# Determination of the strain along [0001] under uniaxial stress at which Ag5Pb2O6 (P-31m) attains a prescribed mean nearest-neighbour distance

The aim is to find the strain along [0001] under uniaxial stress that brings the mean nearest-neighbour distance of Ag5Pb2O6 (P-31m) to 2.184 Å, within 0.001 Å. This is done by a sequence of calculations with PBE in VASP 6.6.1. The settings open to calculation are restricted to -3.6, -2.4, -1.2 and 0 %.

The search is begun at -3.6 %, where 2.160 Å is obtained. Because the current result is too low and stretching a crystal usually moves its atoms apart, the search proceeds to -2.4 %. The value found there is 2.167 Å.

A straight line through the last two runs reaches the target at about +0.5 %. The nearest available setting is 0 %, which gives 2.184 Å. This value lies within the tolerance of the target, so the search is concluded after three runs.